The aim was a volume per atom of 13.192 Å³ for SiO2 (P3_221), within 0.020 Å³, by adjusting the strain along [0001] under uniaxial stress. All runs were PBEsol calculations in VASP 6.6.1. The set-up only allows runs at -1.2, 0, +1.2 and +2.4 %, so I can't check any intermediate values.

I started at 0 %, which gave 12.899 Å³. Because stretching a crystal usually gives it more volume, a value that is too low tells you which side of the range to search. I therefore went to +2.4 % and got 13.191 Å³. That falls within the tolerance, so no further runs were needed.